Problem: find the pressure for which the band gap of CaSnB2O6 (R-3) is 4.125 eV, within 0.040 eV. Method: calculations with PBE, carried out in VASP. Calculations can only be carried out at the following settings: 0, 4, 8, 12 and 16 GPa.

The search begins with a run at 12 GPa, which gives 4.342 eV. This is too high, and a single run does not show which way to go, so a second run is made at 8 GPa. It gives 4.145 eV. That result is close enough to 4.125 eV, and the search stops after two runs.